Question: which biaxial strain in the (001) plane gives Sn3PbTe2Se2 (I4/mmm) a volume per atom of 30.21 Å³, to within 0.20 Å³? Runs with Quantum ESPRESSO at the LDA level settle it. No setting other than -3, -1.5, 0, +1.5 and +3 % can be run.

First result: 29.28 Å³, at +1.5 %. The current value is too low. Stretching a crystal usually gives it more volume, so +3 % is the next choice, and it gives 30.11 Å³. That matches 30.21 Å³ within tolerance, so the search stops here, after two runs.